To find which of 11 crystals of two elements reaches a static permittivity of 7.82 within 0.10, we ran PBE+D3(BJ) calculations in VASP 6.6.1, one candidate at a time. Earlier calculations had given the minimum direct gap for every candidate, as shown in the following table.

| candidate | structure | minimum direct gap (eV) |
|---|---|---|
| ZrCl4 | P2/c | 3.612 |
| RbBr | CsCl type | 4.279 |
| CrO3 | Ama2 | 1.999 |
| H2O | I4_1/amd | 5.636 |
| CsBr | CsCl type | 4.463 |
| SbCl3 | R-3 | 3.354 |
| CaCl2 | R-3m | 5.549 |
| SiS2 | I-42d | 2.990 |
| MgSe | wurtzite | 2.728 |
| BeSe | zinc blende | 4.503 |
| HfS2 | CdI2 type | 1.801 |

Earlier results for crystals of two elements showed that those with a larger minimum direct gap mostly have a lower static permittivity. This guided the choice of candidates.

A first calculation for H2O gave 4.53. The result fell short of the target, so we went to CaCl2, whose minimum direct gap of 5.549 eV is smaller. It gave 5.53. This was too low, so a crystal with a smaller minimum direct gap came next: BeSe, whose minimum direct gap is 4.503 eV. It gave 7.60. Following a straight line through the last two points, we aimed for a minimum direct gap of about 4.392 eV. The nearest remaining crystal, CsBr at 4.463 eV, gave 7.80. So this was the crystal in question, found after four runs.